Using UPET with PET-OMat-S, a series of runs is made to locate the strain along [010] under uniaxial stress at which the density of Nb4AsP3 (C2) matches 6.821 g/cm³ to within 0.008 g/cm³. The available runs are restricted to -2.4, -1.2, 0, +1.2 and +2.4 %.

The first run, at 0 %, gives 6.745 g/cm³. It is known that stretching a crystal usually lowers its density. With the present value too low, the search therefore moves to −2.4 %, which returns 6.824 g/cm³. The target is reached to within tolerance, and the search ends.